# The band gap of Y2Sc3Al3N8 (Cm) as a function of biaxial strain in the (010) plane

I now ask what biaxial strain in the (010) plane brings the band gap of Y2Sc3Al3N8 (Cm) to 0.90 eV, allowing a tolerance of 0.01 eV. To find out, I carried out a series of PBE calculations in VASP 6.6.1. The available data are limited to the settings -2.4, -1.6, -0.8 and 0 %.

The run at 0 %, with which I began, gives 0.94 eV.

I began at one end of the range of settings, and the result there was too high. All remaining candidates lie on the opposite side, so the second run uses −1.6 %. It gives 0.87 eV.

Drawing a straight line through the two most recent points, I expect the target at about −0.91 %. The nearest setting I can use is −0.8 %, giving 0.90 eV.

With this result inside the tolerance, no further runs are needed. The search took three runs.